We seek, among 15 crystals that contain oxygen, a crystal with a density of 5.6 g/cm³. A deviation of 0.2 g/cm³ is accepted. Each candidate is calculated separately with LAK, using VASP. The table gives the mean atomic mass of each candidate. These values are known in advance.

<table>
<tr><th>candidate</th><th>mean atomic mass (u)</th></tr>
<tr><td>LaAl2BiO6 (P4/mmm)</td><td>49.78</td></tr>
<tr><td>LuScO3 (P3m1)</td><td>53.58</td></tr>
<tr><td>Ge2O3 (P2_1/c)</td><td>38.65</td></tr>
<tr><td>SnPbO3 (Amm2)</td><td>74.78</td></tr>
<tr><td>HfSnO3 (R3m)</td><td>69.04</td></tr>
<tr><td>HfWO4 (P4/mmm)</td><td>71.05</td></tr>
<tr><td>BaMgC2O6 (R-3m)</td><td>28.17</td></tr>
<tr><td>CdMoSiO6 (P312)</td><td>36.94</td></tr>
<tr><td>HfTiPb2O6 (P4mm)</td><td>73.68</td></tr>
<tr><td>HfSnO4 (Pnc2)</td><td>60.20</td></tr>
<tr><td>Li2O (antifluorite)</td><td>9.96</td></tr>
<tr><td>ZrHf2MoO8 (P-42m)</td><td>56.01</td></tr>
<tr><td>In2TeO2 (I4/mmm)</td><td>77.85</td></tr>
<tr><td>PbSb2O6 (P-31m)</td><td>60.75</td></tr>
<tr><td>CaLa2SiO6 (R-3)</td><td>44.20</td></tr>
</table>

Earlier results for crystals that contain oxygen show a pattern. Those with a higher mean atomic mass mostly have a higher density. This guides the choice of candidates.

The search starts with BaMgC2O6, which gives 3.8 g/cm³.

Too low. We move to a higher mean atomic mass and select CaLa2SiO6, with 44.20 u. There the value is 5.8 g/cm³.

The search is complete after two runs. This is the crystal sought.